EuH2 (Pnma): solving for the biaxial strain in the (001) plane that yields a given in-plane stress

This search looks for the biaxial strain in the (001) plane that brings the in-plane stress of EuH2 (Pnma) to −0.6 GPa within 0.1 GPa, using SevenNet with SevenNet-l3i5+D3(BJ). Only the following settings are available for runs: -1.5, -0.75, +0.75 and +1.5 %.

The first run, at +0.75 %, gives 0.6 GPa.

We know that more stretching needs more tensile stress. With the current value too high, the workflow steps to −0.75 % and obtains −0.6 GPa.

Since the value is within the tolerance, the workflow stops at this point.